We look for the pressure that gives CoSi (P2_13) a volume per atom of 10.941 Å³, to within 0.030 Å³. Each run is an RPBE calculation in GPAW 26.7.0. Each run must use one of the listed settings. These are 0, 4, 8 and 12 GPa.

Run one is at 0 GPa. It yields 11.145 Å³.

We know that pressure lowers the volume per atom. The current value is too high. This points to 4 GPa as the next setting. The result is 10.945 Å³.

The result matches 10.941 Å³ within the tolerance. We stop here.